Task: among 12 copper-doped crystals, find one with a substitution energy of 2.842 eV, within 0.100 eV. The substitution energy is calculated one candidate at a time with PBEsol in VASP.

For each candidate, earlier calculations have already given the distance to the site's neighbours:

```json
[
  {"candidate": "Zn2TeS", "crystal structure": "R3m", "defect": "Cu-doped, cell of 28 atoms", "mean distance to neighbours (Å)": 2.406},
  {"candidate": "Al2CoAg", "crystal structure": "P4/mmm", "defect": "Cu-doped, −3% biaxial strain in the (001) plane, cell of 32 atoms", "mean distance to neighbours (Å)": 2.765},
  {"candidate": "NbAl2Ru", "crystal structure": "I-4m2", "defect": "Cu-doped, cell of 32 atoms", "mean distance to neighbours (Å)": 2.760},
  {"candidate": "MgSc2Se4", "crystal structure": "I4_1/amd", "defect": "Cu-doped, cell of 28 atoms", "mean distance to neighbours (Å)": 2.415},
  {"candidate": "TiPd2WSi4", "crystal structure": "P4/mmm", "defect": "Cu-doped, cell of 32 atoms", "mean distance to neighbours (Å)": 2.791},
  {"candidate": "Mg3Zn3Se5O", "crystal structure": "R3", "defect": "Cu-doped, cell of 24 atoms", "mean distance to neighbours (Å)": 2.054},
  {"candidate": "LuZnInNi", "crystal structure": "F-43m", "defect": "Cu-doped, cell of 32 atoms", "mean distance to neighbours (Å)": 2.760},
  {"candidate": "NbRu3", "crystal structure": "P4/mmm", "defect": "Cu-doped, −1.6% biaxial strain in the (001) plane, cell of 32 atoms", "mean distance to neighbours (Å)": 2.704},
  {"candidate": "Cd3Pd", "crystal structure": "Cu3Au type", "defect": "Cu-doped, cell of 32 atoms", "mean distance to neighbours (Å)": 2.939},
  {"candidate": "Mg3H3N", "crystal structure": "Pm-3m", "defect": "Cu-doped, cell of 28 atoms", "mean distance to neighbours (Å)": 2.029},
  {"candidate": "MgZn3Se2S2", "crystal structure": "P3m1", "defect": "Cu-doped, cell of 32 atoms", "mean distance to neighbours (Å)": 2.370},
  {"candidate": "ZnSe", "crystal structure": "zinc blende", "defect": "Cu-doped, cell of 32 atoms", "mean distance to neighbours (Å)": 2.380}
]
```

Among copper-doped crystals, those with a larger distance to the site's neighbours mostly have a lower substitution energy, according to earlier results. The choice follows that.

1. Starting with Cu-doped Cd3Pd gives 1.248 eV.
2. To bring the value up, the next candidate has a smaller distance to the site's neighbours: Cu-doped MgSc2Se4 (2.415 Å). It returns 2.620 eV.
3. A straight line through the last two results puts the target at a distance to the site's neighbours of about 2.330 Å. Closest among those left is Cu-doped MgZn3Se2S2 (2.370 Å), which gives 1.445 eV.
4. The rule of thumb fails for Cu-doped MgZn3Se2S2, whose result drifted from the target. More than distance to the site's neighbours is at work. To bring the value up, the next candidate has a smaller distance to the site's neighbours: Cu-doped Mg3H3N (2.029 Å). It returns 2.840 eV.

With this result, the crystal sought is identified.